The aim is the thickness of a film with (110) faces at which Li4HN (I4_1/a) has a minimum direct gap of 1.931 eV (tolerance 0.020 eV). Runs were done with PBE+D2 in Quantum ESPRESSO. Geometries come from an earlier relaxation with r2SCAN. There are no runs outside 3.4, 5.1, 6.8 and 8.5 Å, so intermediate settings cannot be checked.

I began at 5.1 Å and got 1.659 eV. Too low. With a single point the direction is unknown, so a second run at 8.5 Å: 1.938 eV. That is close enough to 1.931 eV to be within the tolerance, so no further runs are needed.